The target is a volume per atom of 31.26 Å³ for SbTe4 (P4/mcc), with a tolerance of 0.04 Å³. The setting varied is the biaxial strain in the (001) plane. Each run uses PBEsol in VASP 6.6.1. Runs were possible only at the settings 0, +0.8, +1.6 and +2.4 %.

At 0 %, the calculation yields 30.78 Å³. The result so far is too low. It is known that stretching a crystal usually gives it more volume. The next run therefore uses +0.8 %. It gives 31.03 Å³. By a linear estimate, the target lies at roughly +1.54 %. The run is made at +1.6 %, the nearest available setting. It returns 31.27 Å³. The result is within the tolerance. No further runs are needed.